Problem: at which strain along [001] under uniaxial stress does the band gap of Ba2HfTiO6 (Amm2) reach 2.82 eV, within 0.01 eV? Calculations with PBEsol in ABINIT 10.8.3 answer this. The structures used here are those relaxed with PBE. The set of settings for which results can be obtained is limited to -2.4, -1.2, 0, +1.2 and +2.4 %.

Starting at 0 % gives 2.79 eV. Since the value is below the target and one run gives no direction, the next run is at -2.4 %. The result is 2.68 eV. A line through the last two points meets the target at about +0.7 %. The run at +1.2 %, the nearest setting, yields 2.83 eV. The result lies within the tolerance, and the search stops here, after three runs.